Finding the biaxial strain in the (10-10) plane that gives AlGa2N3 (P3m1) a chosen band gap

We searched for the biaxial strain in the (10-10) plane that gave AlGa2N3 (P3m1) a band gap of 2.02 eV, within 0.02 eV. The calculations used PBE in Quantum ESPRESSO 7.5. Runs were possible only at -1.2, 0, +1.2 and +2.4 %.

A first run at +2.4 % came out at 1.82 eV. The first run had used the setting at one end of the range. Its result was too low. Only settings on one side were left. The next was 0 %. It gave 2.22 eV.

We drew a straight line through the last two results. It hit the target near +1.2 %. We ran the closest setting, +1.2 %, and got 2.02 eV. The result was close enough to the target of 2.02 eV. The search ended after three runs.

All runs described above are collected here, in the order in which they were done.

| strain (%) | band gap (eV) |
|---|---|
| 2.4 | 1.82 |
| 0 | 2.22 |
| 1.2 | 2.02 |